For Ga4TeSe2S (P3m1), we searched for the biaxial strain in the (0001) plane at which the density equals 5.26 g/cm³ to within 0.02 g/cm³, using PBE+D3(BJ) as implemented in GPAW 26.7.0. Only the settings -4.5, -3, -1.5 and 0 % are accessible in these calculations.

A first run at 0 % gives 4.94 g/cm³. At this point the value is too low. It is known that stretching a crystal usually lowers its density. Following this, we chose -1.5 %, which gives 5.04 g/cm³. Fitting a straight line to the last two points gives an estimate of about -4.8 %. The next run is at the nearest available setting, -4.5 %, and gives 5.27 g/cm³. This is within the tolerance of the target, and the search ends here.

To make the procedure easier to follow, the runs described above are listed here in the order they were made.

| strain (%) | density (g/cm³) |
|---|---|
| 0 | 4.94 |
| -1.5 | 5.04 |
| -4.5 | 5.27 |